Which of 14 crystals that contain silver has a bulk modulus of 109 GPa, within 5 GPa? Candidates are calculated one after another with PBEsol in the unnamed code.

From previous calculations, the formation energy is available for each candidate. These values are given below.

```json
[
  {"candidate": "In4CuAg", "structure": "I422", "formation energy (eV/atom)": -0.0172},
  {"candidate": "CdCuAgGeTe4", "structure": "I-4", "formation energy (eV/atom)": -0.1214},
  {"candidate": "LuV4AgO12", "structure": "P-1", "formation energy (eV/atom)": -2.3828},
  {"candidate": "V2AgSb3", "structure": "P-4m2", "formation energy (eV/atom)": 0.0407},
  {"candidate": "GaAg2BS4", "structure": "I-4", "formation energy (eV/atom)": -0.4162},
  {"candidate": "MnAg", "structure": "CsCl type", "formation energy (eV/atom)": 0.4154},
  {"candidate": "ZnAg2SiSe4", "structure": "I-4", "formation energy (eV/atom)": -0.3501},
  {"candidate": "ZnAg", "structure": "CsCl type", "formation energy (eV/atom)": -0.0645},
  {"candidate": "Cs4Ag3AuO4", "structure": "Fmm2", "formation energy (eV/atom)": -0.8093},
  {"candidate": "Al2CoAg", "structure": "Heusler", "formation energy (eV/atom)": -0.2076},
  {"candidate": "In3Ag3Te5Se", "structure": "Cm", "formation energy (eV/atom)": -0.1894},
  {"candidate": "Mn6AlAgC2", "structure": "P4/mmm", "formation energy (eV/atom)": -0.0668},
  {"candidate": "AgAuSn", "structure": "I4/mmm", "formation energy (eV/atom)": -0.1316},
  {"candidate": "CuAgI2", "structure": "P3m1", "formation energy (eV/atom)": -0.2951}
]
```

The choice is guided by a trend seen in earlier results for crystals that contain silver: the formation energy and the bulk modulus mostly rise together. The search starts with In4CuAg, for which 72 GPa is obtained. Too low. A higher formation energy is chosen next, that of MnAg (0.4154 eV/atom), which yields 107 GPa. The search among the crystals ends here, since this one fulfils the condition.